### The minimum optical phonon frequency of crystals of space group P3m1 and the search for a specified value

Which of 15 crystals of space group P3m1 has a minimum optical phonon frequency of 30 cm⁻¹, to within 4 cm⁻¹? To answer this, candidates are calculated one after another with PBEsol in VASP.

The bulk modulus of each candidate is known from earlier calculations and is listed below.

```
candidate   bulk modulus (GPa)
ZrTa3Al2C2                 186
Al5NiCuPt2                 131
HfWCN                      315
VMoC                       261
B2SbAs                     119
MgHgO2                     100
HfMoC                      224
Zn2TeS                      60
LuZnAgP2                    98
InCuSe2                     59
GaB2As2P                   108
HfMoSi                     157
Ga2InAsN2                  108
Al6Sb3As2P                  64
Be5CdSe6                    72
```

Since earlier results for crystals of space group P3m1 show a higher minimum optical phonon frequency mostly where the bulk modulus is higher, the candidates are chosen with this in view.

For ZrTa3Al2C2, the first candidate, the minimum optical phonon frequency comes out as 65 cm⁻¹.

The value is above the target. A lower bulk modulus is therefore sought, and Al5NiCuPt2 (131 GPa) is calculated next, giving 57 cm⁻¹.

This is too high, so a crystal with a lower bulk modulus is taken next. The choice is LuZnAgP2, with a bulk modulus of 98 GPa, and it gives 85 cm⁻¹.

With LuZnAgP2, the result moves in the opposite direction to that suggested by the rule of thumb. The bulk modulus is clearly not all that counts, and the search continues with the remaining candidates. Since the result is too high, the search moves to a lower bulk modulus. The candidate InCuSe2, whose bulk modulus is 59 GPa, gives 28 cm⁻¹.

It is thus the crystal that was sought, and the search ends here.